**Search over share of Se replaced by S for a target mean nearest-neighbour distance of MoTeSe (single layer)**

For MoTeSe (single layer), the share of Se replaced by S was sought at which the mean nearest-neighbour distance equalled 2.5891 Å to within 0.0040 Å. The mean nearest-neighbour distance was calculated with PBEsol using VASP. No settings other than 0, 33.3, 66.7 and 100 % could be used for the runs.

The first run, at 33.3 %, gave 2.5285 Å.

The value was below the target. To establish the direction of change, a second run was made at 100 %, and it gave 2.5068 Å.

The direction of the last step was wrong. A run on the other side, at 0 %, gave 2.5863 Å.

As this was within the tolerance, the search stopped at that point.